## A search over the share of Lu replaced by La for a target lattice parameter a of CsLuS2 (R-3m)

The aim is to find the share of Lu replaced by La at which the lattice parameter a of CsLuS2 (R-3m) equals 4.234 Å to within 0.020 Å. I use r2SCAN calculations carried out with the unnamed code. Only the settings 0, 33.3, 66.7 and 100 % could be computed, so the answer has to be chosen from among them.

At 0 %, the first calculation yields 3.998 Å. My first result, obtained at one limit of the settings, was below the target. With only one direction left to explore, I ran 33.3 % next and obtained 4.111 Å. A linear estimate from the last two points gives about 70 %. I therefore run at 66.7 %, the nearest available setting, and get 4.224 Å. The result agrees with 4.234 Å within the tolerance, which concluded the search. In total I made three runs.

The table below lists all runs described above, in the order in which I performed them.

| share replaced (%) | a (Å) |
|---|---|
| 0 | 3.998 |
| 33.3 | 4.111 |
| 66.7 | 4.224 |